# A worked example: the volume per atom of BaSrZrSnO6 (F-43m) as a function of the strain along [001] under uniaxial stress

Using PET-OMat-S in UPET 0.3.1, we will search for the strain along [001] under uniaxial stress at which the volume per atom of BaSrZrSnO6 (F-43m) comes to 14.691 Å³, allowing a deviation of 0.020 Å³. Before you choose, check which settings are available. The calculations exist only for -1.5, 0, +1.5 and +3 %.

The first calculation, at −1.5 %, gives 14.450 Å³.

So far the value is too low. Since stretching a crystal usually gives it more volume, the next setting should lie on the side this points to, so we try +1.5 %. It gives 14.683 Å³.

We are now within the tolerance, which ends the search after two runs.